Which of 9 crystals of three elements has an elastic constant C13 of 28 GPa, within 3 GPa? We calculate the elastic constant C13 of one candidate at a time with SevenNet-l3i5+D3(BJ) in SevenNet 0.13.0. From earlier calculations, the mean nearest-neighbour distance of each candidate is known. The values are as follows.

```
candidate,structure,mean nearest-neighbour distance (Å)
WSnS4,P-6m2,2.5034
Al3In2P5,R3m,2.4009
NaSbSe2,R-3m,2.9000
GaAgTe2,I-42d,2.6692
Si5PbN8,R-3m,1.8504
HfSi5C6,P3m1,1.9042
CdPb2I6,P3m1,3.1617
NaBiO3,R-3c,2.1610
KNbS3,R3m,2.5187
```

The search draws on a trend in earlier results for crystals of three elements. Those with a larger mean nearest-neighbour distance mostly show a lower elastic constant C13.

NaBiO3 goes first, with an elastic constant C13 of 65 GPa.

That is too high, so we pick a crystal with a larger mean nearest-neighbour distance: GaAgTe2, with 2.6692 Å. It gives 39 GPa.

A linear estimate places the target at a mean nearest-neighbour distance of about 2.8842 Å. The candidate nearest to that is NaSbSe2, at 2.9000 Å, and it gives 28 GPa.

This crystal fits the target, and the search finishes after three runs.